The question addressed here is at which biaxial strain in the (0001) plane the volume per atom of TiGeC2 (P6_3mc) comes to 12.815 Å³, allowing a deviation of 0.020 Å³. Calculations with PBEsol, run in CP2K, are used to answer it. Calculations in this data set can be run only at -0.8, 0, +0.8 and +1.6 %, and no intermediate settings are available.

A first calculation at 0 % returns 12.661 Å³. The value so far was too low, and since stretching a crystal usually gives it more volume, the search moved to +0.8 %, which gave 12.812 Å³. As this lies within the tolerance of the target, the search ended at this point.